Target: volume per atom of Si2GeN4 (R3m) equal to 9.412 Å³ within 0.020 Å³, varying strain along [0001] under uniaxial stress. Method GFN1-xTB, code tblite. Only -3, -1.5, 0, +1.5 and +3 % can be run, and nothing in between.

At 0 % the result is 9.449 Å³. The value so far is too high. Since stretching a crystal usually gives it more volume, the next setting to try is −3 %, which gives 9.274 Å³. With the target between the values at −3 % and 0 %, a run at −1.5 % gives 9.359 Å³. Neither −1.5 % nor 0 % gets within the tolerance, although the two are neighbours and their results enclose 9.412 Å³. Closest: 0 % (9.449 Å³). If the value varied linearly between them, the target would be reached at about −0.6 %.